Pressure needed for a given volume per atom in Ba3Au2 (R-3)

The question here is at which pressure the volume per atom of Ba3Au2 (R-3) reaches 32.52 Å³, within 0.20 Å³. It is answered with PBEsol calculations in the unnamed plane-wave code. Calculations for this entry are available only at 0, 1, 2 and 3 GPa.

The opening run is made at 0 GPa and comes out at 35.90 Å³.

Given that pressure lowers the volume per atom, a result that is too high calls for a move toward 1 GPa. The run there gives 34.52 Å³.

Taking a straight line through the previous two runs, the target falls at about 2.4 GPa, and the closest setting that can be used, 2 GPa, produces 33.36 Å³.

By a linear estimate from the last two runs, the target should lie near 2.7 GPa. Using the closest available setting, 3 GPa, gives 32.39 Å³.

This result lies within the tolerance, and the search ends.

The runs described above are listed in the table below in the order in which they were made.

```
pressure (GPa)  volume per atom (Å³)
0                              35.90
1                              34.52
2                              33.36
3                              32.39
```